## Search over pressure for a target lattice parameter b in Si4C (C2/m)

The aim here is to find the pressure at which Si4C (C2/m) has a lattice parameter b of 3.5888 Å, within 0.0060 Å. The lattice parameter b was calculated with PET-OMAD-S in UPET. Runs could be performed only at 0, 3, 6 and 9 GPa.

The search begins at 6 GPa, with a result of 3.5501 Å.

Our value is too low. We know that pressure usually shortens the lattice parameters, so the next setting to try is 0 GPa, and it yields 3.6305 Å.

Fitting a straight line to the last two points gives an estimate of about 3.1 GPa. The next run is at the nearest available setting, 3 GPa, and gives 3.5887 Å.

This is within the tolerance of the target, and the search ends here.

The following table gives the complete list of runs, kept in the order in which they were done.

```
pressure (GPa)   b (Å)
6               3.5501
0               3.6305
3               3.5887
```